## How the biaxial strain in the (11-20) plane sets the mean nearest-neighbour distance of Ti7C3N4 (R3m)

For Ti7C3N4 (R3m), we look for the biaxial strain in the (11-20) plane that brings the mean nearest-neighbour distance to 2.1354 Å, allowing a tolerance of 0.0010 Å. Each run is a PET-MAD-S 1.6 calculation in UPET. Only the following settings can be computed: -1.5, -0.75, 0, +0.75 and +1.5 %.

Our starting point is 0 %. There the result is 2.1296 Å. The result is too low. Physics helps with the next choice here: stretching a crystal usually moves its atoms apart. Following this, we move to +1.5 %, which gives 2.1360 Å.

Since this falls within the tolerance, the search ends after two runs. If we interpolate between the runs, the value 2.1354 Å itself lies at about +1.359 %.